What pressure puts the lattice parameter c of TaNbCo5Ru (Pmm2) at 7.2666 Å? Within 0.0040 Å is good enough. We try settings one by one with PET-MAD-S 1.6 in UPET 0.3.1. We can't pick any setting we like. We can run at 0, 2.5, 5 and 7.5 GPa, and only there.

Start with 0 GPa. It comes out at 7.3184 Å.

Right now we are too high. Here is the physics: pressure usually shortens the lattice parameters. That points to 5 GPa. The result is 7.2693 Å. That is within the tolerance. We stop here.